## Finding the biaxial strain in the (100) plane at which MnFeNi2 (Pmmm) reaches a target strain normal to the plane

For MnFeNi2 (Pmmm), we searched for the biaxial strain in the (100) plane yielding a strain normal to the plane of -0.6 % within 0.2 %, with each run calculated at the PBE level in GPAW. Runs can be carried out only at -2, -1, +1 and +2 %, with no intermediate settings.

The first run, at -2 %, gives 1.8 %.
With the current value too high, the choice of the next setting follows from the fact that a crystal that is stretched in a plane usually gets thinner across it. Accordingly, +1 % is calculated next and yields -0.7 %.
This value is within the tolerance, so the search ends after two runs.
Interpolated between the runs, the setting giving precisely -0.6 % lies at about +0.88 %.